# Adjustment of biaxial strain in the (0001) plane to set the maximum zone-centre phonon frequency without LO shift of HfSeS (P3m1)

This section determines, by rev-vdW-DF2 calculations in CP2K, the biaxial strain in the (0001) plane that brings the maximum zone-centre phonon frequency without LO shift of HfSeS (P3m1) to 277.4 cm⁻¹ within 2.0 cm⁻¹. Only the settings -3, -1.5, 0, +1.5 and +3 % can be computed.

Run 1: at 0 %, result 293.8 cm⁻¹.

The value is above the target. To find which way the setting must move, a second run is made at −3 %, which gives 312.1 cm⁻¹.

A straight line through the last two runs reaches the target at about +2.7 %. The nearest available setting is +3 %, which gives 276.0 cm⁻¹.

The result lies within the tolerance, so the search ends here.